Finding a crystal with a chosen mean nearest-neighbour distance among crystals of the CdI2 type

Our task is to find, among 8 crystals of the CdI2 type, a crystal whose mean nearest-neighbour distance is 2.261 Å, within 0.020 Å. We use r2SCAN+D4 in VASP 6.6.1 and calculate one candidate after another.

The table below lists the mean atomic mass of each candidate, which we already know.

```json
[
  {"candidate": "SiTe2", "mean atomic mass (u)": 94},
  {"candidate": "MgBr2", "mean atomic mass (u)": 61},
  {"candidate": "SiS2", "mean atomic mass (u)": 31},
  {"candidate": "MgI2", "mean atomic mass (u)": 93},
  {"candidate": "SiSe2", "mean atomic mass (u)": 62},
  {"candidate": "BeCl2", "mean atomic mass (u)": 27},
  {"candidate": "MgF2", "mean atomic mass (u)": 21},
  {"candidate": "MgCl2", "mean atomic mass (u)": 32}
]
```

To choose well, we use what earlier results show for crystals of the CdI2 type, namely that a higher mean atomic mass mostly comes with a larger mean nearest-neighbour distance.

Our first candidate, SiSe2, gives 2.462 Å. We are above the target, which points to a lower mean atomic mass. The next candidate is MgCl2, with a mean atomic mass of 32 u, and it gives 2.495 Å. MgCl2 moved us away from the target, which the rule of thumb did not predict. This shows that the mean atomic mass is only part of the story. We continue the search. To bring the value down, we go to a crystal with a lower mean atomic mass: MgF2, at 21 u. This gives 1.992 Å. Following a straight line through the two latest results, we want a mean atomic mass near 27 u. BeCl2, with 27 u, is the closest one left. It gives 2.254 Å. This crystal matches the target of 2.261 Å, so we are done after four runs.